Which of 8 crystals of space group R3m has a volume per atom of 13.51 Å³, within 0.40 Å³? Candidates are calculated one after another with LDA, run in GPAW. The candidates, with their known mean atomic mass:

```
candidate  mean atomic mass (u)
GaInSb2                  107.02
GaInAs2                   83.60
HfSeS                     96.51
MgPbS2                    73.91
Ga2GeTe                   84.92
GaInBi2                  150.63
SrZrO3                    45.37
SiGe3                     61.49
```

Earlier results for crystals of space group R3m show that those with a higher mean atomic mass mostly have a larger volume per atom. This was used to guide the choice.

A first calculation, for GaInAs2, gives 24.74 Å³. Since the last value exceeds the target, a candidate with a lower mean atomic mass is chosen. SrZrO3 (45.37 u) gives 13.66 Å³. This crystal matches the target, so the search is stopped. Total: two runs.